Using VASP with revPBE+D3(BJ), we look for the biaxial strain in the (0001) plane at which the minimum direct gap of AlP (wurtzite) comes to 2.4 eV, to within 0.1 eV. Runs are possible only at -1, 0, +1 and +2 %.

A first calculation at -1 % returns 2.7 eV. Starting from an extreme setting gave a value that was too high. That leaves settings on one side only, and +1 % comes next, with a result of 2.4 eV. The target of 2.4 eV is met within the tolerance, and the search is complete after two runs.